Which biaxial strain in the (0001) plane brings the volume per atom of MgCl2 (R-3m) to 22.64 Å³ within 0.05 Å³? Runs with PBE+D3(BJ) in SIESTA 5.4.2 answer this. The available settings are -1.2, 0, +1.2 and +2.4 %. No other settings can be run.

At -1.2 %, the first run gives 21.94 Å³. The current value is too low, and stretching a crystal usually gives it more volume. We therefore try +1.2 % and get 22.64 Å³. This is within the tolerance, so the search ends.